# Protocol: setting the volume per atom of ZrHfSe2S2 (P-3m1) through the strain along [1-100] under uniaxial stress

The aim of this experiment is to find the strain along [1-100] under uniaxial stress at which ZrHfSe2S2 (P-3m1) has a volume per atom of 23.970 Å³, with a tolerance of 0.020 Å³. The runs use MACE-MPA-0+D3(BJ) in MACE. The possible settings for a run are limited to 0, +1, +2 and +3 %, so the answer has to be found among these values.

We begin at 0 %, which yields 23.472 Å³. The present result is too low, and stretching a crystal usually gives it more volume. This points to +1 % as the next setting. There the value comes out at 23.636 Å³.

The last two runs, joined by a straight line, point to roughly +3.0 %. The closest setting that can be used is +3 %, and it yields 23.970 Å³. This meets the target of 23.970 Å³: at +3 % the value is 23.970 Å³. The search took three runs.